Target: an elastic constant C12 of 52.8 GPa, within 3.0 GPa. Candidates: 8 crystals that contain gallium. I calculate them one by one with PET-OMat-S, in UPET. Each candidate's mean nearest-neighbour distance, taken from earlier calculations, is shown below.

| candidate | mean nearest-neighbour distance (Å) |
|---|---|
| Nb2GaAsS4 (P-3m1) | 2.516 |
| AlGa2AsN4 (P-42m) | 1.967 |
| Al4GaInN6 (P3m1) | 1.926 |
| Ca4Mn2Ga2O11 (P4/mmm) | 2.043 |
| NaGaS2 (I-42d) | 2.426 |
| Al2Ga3In3Sb8 (P3m1) | 2.738 |
| Al4Ga3Sb5As2 (R3m) | 2.611 |
| AlGa2InAs2N2 (P3m1) | 2.173 |

Previous results for crystals that contain gallium link mean nearest-neighbour distance and elastic constant C12. Those with a larger mean nearest-neighbour distance mostly have a lower elastic constant C12, and I choose on that basis. I begin with NaGaS2 and get an elastic constant C12 of 26.5 GPa. Below target. The next choice is AlGa2InAs2N2, with a smaller mean nearest-neighbour distance of 2.173 Å, giving 52.0 GPa. This crystal meets the target. Done after two runs.